Using VASP at the PBE level, I search for the pressure that brings the volume per atom of CdPbS2 (P3m1) to 29.3 Å³, with a tolerance of 0.2 Å³. Calculations were feasible at 0, 1.5, 3 and 4.5 GPa and at no other setting.

I begin at 4.5 GPa, where I find 27.9 Å³. At this point my result was too low. It is known that pressure lowers the volume per atom, so the next setting I chose was 3 GPa, and it yielded 28.7 Å³. A straight line through the last two runs reaches the target at about 1.9 GPa. The nearest available setting is 1.5 GPa, which gives 29.6 Å³. I end this search without a suitable setting. The target of 29.3 Å³ falls between the results of the neighbouring settings 1.5 GPa and 3 GPa, and both lie outside the tolerance. The better of them is 1.5 GPa, giving 29.6 Å³. A straight-line estimate between them puts the target near 2.0 GPa.